## Searching over biaxial strain in the (0001) plane for a target in-plane stress in HfSiO4 (R-3m)

At which biaxial strain in the (0001) plane does the in-plane stress of HfSiO4 (R-3m) come to −1.111 GPa, within 0.200 GPa? I answered this with PBE calculations in SIESTA. The available settings are -1.5, -0.75, +0.75 and +1.5 %. No runs are possible between or beyond these values.

I started at −1.5 %, which gave −2.007 GPa. The current value is too low. More stretching needs more tensile stress, so I chose +0.75 % as the next setting. It gave 1.060 GPa. Drawing a straight line through the last two results, I expected the target near −0.84 %. The closest setting I could use was −0.75 %, which gave −1.018 GPa. The value of −1.018 GPa at −0.75 % is close enough to −1.111 GPa. In total I needed three runs.